Calculations with LDA in GPAW are used to search 12 films that contain zirconium for one with a work function of 4.322 eV, within 0.040 eV. Only one candidate is calculated at a time.

Earlier calculations provide the mean nearest-neighbour distance for every candidate, as given in the following table.

```
candidate,crystal structure,film,mean nearest-neighbour distance (Å)
ZrB2(11-20),P6/mmm,6.3 Å,1.973
ZrTiSi3Ge(100),C2,4.3 Å,2.480
Zr2Hf3Ge10(001),–,"9 Å, Zr at the surface",2.609
ZrSiS(100),P4/nmm,10.5 Å,2.521
ZrN(10-10),NiAs type,10.9 Å,2.213
SrZrSi2(100),–,"9 Å, Zr at the surface",2.684
LiZrSiP(100),P4/nmm,5.3 Å,2.474
ZrTiN2(110),P4/mmm,8.8 Å,2.083
ZrTiSi2(010),Pmc2_1,15.3 Å,2.495
ZrPt4Si2Ge(100),–,"7 Å, Zr at the surface",2.435
ScZr2C3(001),I4/mmm,6.9 Å,2.247
ZrHfAs4(100),Pmn2_1,5.5 Å,2.660
```

For films that contain zirconium, earlier results indicate that the work function is mostly larger where the mean nearest-neighbour distance is larger. This trend is used in choosing the next candidate.

Zr2Hf3Ge10(001) is calculated first. The result is 4.393 eV. The value lies above the target. A candidate with a smaller mean nearest-neighbour distance is therefore needed, and ZrSiS(100), with 2.521 Å, is calculated, giving 4.654 eV. The rule of thumb is not followed by ZrSiS(100), whose result lies further from the target. Factors other than the mean nearest-neighbour distance must therefore play a part, and the search is continued. Since the result exceeds the target, the next candidate should have a smaller mean nearest-neighbour distance. LiZrSiP(100) is chosen (2.474 Å), and 4.317 eV is obtained. This result is within the tolerance of the target, so the search among the crystals is complete.